Determination of the thickness of a film with (100) faces at which YSc2InN4 (I-4m2) attains a specified ionisation energy

Which thickness of a film with (100) faces gives YSc2InN4 (I-4m2) an ionisation energy of 3.596 eV, to a tolerance of 0.008 eV? Runs with PBEsol in VASP settle the question. Only the settings 4.6, 6.9, 9.2 and 11.5 Å may be used for the runs.

Starting at 11.5 Å, one obtains 3.757 eV. At the extreme setting used first, the value was too high. This leaves only the settings on one side to be tried. The run at 9.2 Å gives 3.756 eV. The last step went the right way but not far enough, so the next run is at 4.6 Å, further on. It gives 3.600 eV. That result lies within the tolerance, and the search is complete.